This page records a search among 11 crystals that contain carbon for an effective electron mass of 0.88 mₑ (tolerance 0.02 mₑ). Each candidate was calculated individually with r2SCAN as implemented in GPAW. The minimum direct gap of each candidate is known from earlier calculations and is listed in the table below.

```
candidate         minimum direct gap (eV)
HfSi7C8 (Pm)                          2.2
Zr3Si5C8 (P-4)                        0.7
Na2CO3 (C2/m)                         4.9
SnCO4 (P321)                          1.5
Tl2CO3 (C2/m)                         2.9
CaP2C (R-3m)                          1.1
GeC2O6 (C222)                         5.1
RbSrCO3F (P-6m2)                      4.8
KCaCO3F (P-6m2)                       5.0
Ba2Na2CS (P-6m2)                      0.6
SrTe2C2N2 (C2/c)                      2.7
```

For crystals that contain carbon, earlier results indicate that the effective electron mass is mostly larger where the minimum direct gap is larger. The choice of candidates follows this tendency.

A first calculation on SrTe2C2N2 yields 1.04 mₑ.

The next candidate is SnCO4, selected for its smaller minimum direct gap of 1.5 eV, since the previous value was too high. Its result is 0.39 mₑ.

Linear estimate from the last two points: target at a minimum direct gap of about 2.4 eV. Closest remaining candidate: HfSi7C8, at 2.2 eV. Result: 0.43 mₑ.

With three runs completed, the search is closed without a result. The wanted crystal is expected to have a minimum direct gap somewhere between 2.2 eV and 2.7 eV, according to the results and the rule followed throughout, and no untried candidate meets this condition. The closest value was 1.04 mₑ, found for SrTe2C2N2.